# HfTiBr5Cl3 (P1): finding the biaxial strain in the (001) plane that gives the wanted density

This report tracks a search: we vary the biaxial strain in the (001) plane for HfTiBr5Cl3 (P1) until its density reaches 4.00 g/cm³ within 0.02 g/cm³, calculating with PBE+D3(BJ) in VASP. At present the workflow accepts just the settings -3, -1.5, 0, +1.5 and +3 %.

We start at 0 % and get 4.17 g/cm³.

The last run leaves the value too high. It is known that stretching a crystal usually lowers its density. Accordingly, the next run takes +1.5 %, giving 4.09 g/cm³.

Drawing a straight line through the last two results, we expect the target at about +3.2 %. The closest setting we can use is +3 %, which gives 4.01 g/cm³.

The value is close enough to 4.00 g/cm³, so no further runs follow.

We list the runs from this report in the table below, keeping the order in which they were made.

| strain (%) | density (g/cm³) |
|---|---|
| 0 | 4.17 |
| 1.5 | 4.09 |
| 3 | 4.01 |